### A search among crystals that contain boron for a prescribed minimum direct gap

The task is to identify which of 10 crystals that contain boron has a minimum direct gap of 8.20 eV, within 0.10 eV. The minimum direct gap is calculated with rVV10 in the unnamed code, one candidate at a time. Values of the volume per atom from earlier calculations are listed below for all candidates.

```
candidate          volume per atom (Å³)
BAs (zinc blende)                  14.1
BP (R3m)                           16.7
Ga2B2AsN3 (Pmm2)                   14.8
AlB5As6 (P-62m)                    20.5
BN (wurtzite)                       6.0
BSbN2 (C2/m)                       14.1
AlBN2 (Cm)                          8.5
BP (Fmm2)                          17.0
GaInBN3 (Amm2)                     13.1
AlGa2B2N5 (Imm2)                    9.1
```

In earlier results for crystals that contain boron, the crystals with a larger volume per atom mostly have a smaller minimum direct gap. The search makes use of this.

The search begins with AlB5As6, which gives 0.63 eV. The value is below the target. A smaller volume per atom is therefore sought, and BN (6.0 Å³) is calculated next, giving 8.24 eV. It is thus the crystal that was sought, and the search ends here.